Starting from 15 crystals of space group C2/m that contain sulfur, candidates were calculated one by one with PET-OMat-S in UPET to find one with a transverse speed of sound of 2.126 km/s, within 0.060 km/s.

Each candidate's mean atomic mass was known beforehand, as listed here.

| candidate | mean atomic mass (u) |
|---|---|
| Pb2SeS | 131.36 |
| MnPtS2 | 78.53 |
| Pt2WSnS8 | 79.10 |
| Ge4Sn3S7 | 62.22 |
| Co2NiS4 | 43.54 |
| CsLi2AuS2 | 67.98 |
| Co2NiSn2S2 | 68.30 |
| Pb5TeS4 | 129.18 |
| ZnCuS2 | 48.26 |
| Na2In3AgS6 | 57.56 |
| SnPb5Se3S3 | 123.98 |
| Pb7Te2S5 | 133.28 |
| Mg3Te2S | 60.03 |
| NaFeS2O8 | 22.58 |
| FeCo2S4 | 43.14 |

Among crystals of space group C2/m that contain sulfur, a higher mean atomic mass mostly went with a lower transverse speed of sound in earlier results, and the search made use of this.

1. First, CsLi2AuS2 was calculated, giving 1.246 km/s.
2. This was too low, so a crystal with a lower mean atomic mass came next: NaFeS2O8, with a mean atomic mass of 22.58 u. It gave 3.069 km/s.
3. A straight line through the last two results put the target at a mean atomic mass of about 46.06 u. Of the crystals left, ZnCuS2 came nearest (48.26 u), and it gave 2.098 km/s.

The value was within the tolerance, so this crystal was taken as the result of the search.